**BeHgS2 (R3m): finding the right strain along [0001] under uniaxial stress for a target effective hole mass**

Looking for the strain along [0001] under uniaxial stress that puts the effective hole mass of BeHgS2 (R3m) at 0.239 mₑ to within 0.004 mₑ, using PBEsol calculations in Quantum ESPRESSO. The available settings are limited to 0, +1.2, +2.4 and +3.6 %, and the answer must be sought among these.

The first run, at +2.4 %, gives 0.276 mₑ. That is too high, and one run doesn't show which way to go, so we tried 0 % next. It gives 0.322 mₑ. Drawing a straight line through the last two points puts the target near +4.3 %. So next is +3.6 %: 0.239 mₑ. This falls within the tolerance of the target, and the search ends after three runs.